**Finding a crystal with a given effective hole mass among crystals that contain antimony**

Using VASP 6.6.1 with PBEsol, the effective hole mass was computed candidate by candidate to find which of 9 crystals that contain antimony comes to 1.037 mₑ within 0.080 mₑ. The minimum direct gap of each candidate, known from earlier calculations, is listed in the following table.

| candidate | minimum direct gap (eV) |
|---|---|
| Cs2NaSbCl6 (Fm-3m) | 3.15 |
| AlCdSbSe (R3m) | 0.38 |
| Na3SbO4 (P-43n) | 2.27 |
| Al6Sb2AsP3 (Pm) | 0.58 |
| Al5SbAs4 (Cm) | 1.14 |
| InAlSb2 (R3m) | 0.40 |
| YBiSbBrO4 (I4/mmm) | 1.49 |
| Al3GaSb4 (P-43m) | 0.66 |
| BaMg2Sb2 (P-3m1) | 1.52 |

For crystals that contain antimony, earlier results indicate that the effective hole mass is mostly larger where the minimum direct gap is larger. This relation was used to choose candidates.

To begin, Al6Sb2AsP3 is taken, giving an effective hole mass of 0.271 mₑ. Since the value falls short, a candidate with a larger minimum direct gap comes next. That is YBiSbBrO4 (1.49 eV), which gives 0.993 mₑ. Hence this crystal is the one being looked for, and no further candidates need to be examined.